We look for the biaxial strain in the (0001) plane at which Zr4C3N (R-3m) has a volume per atom of 12.12 Å³ (to within 0.02 Å³), using PET-OMAD-S in UPET. Runs can be performed at -2.25, -1.5, -0.75 and 0 %, but not at any intermediate setting.

Starting at −1.5 %, we obtain 12.25 Å³.

The result so far is too high. Since stretching a crystal usually gives it more volume, we move to −2.25 %, which gives 12.12 Å³. This lies within the tolerance, which completes the search.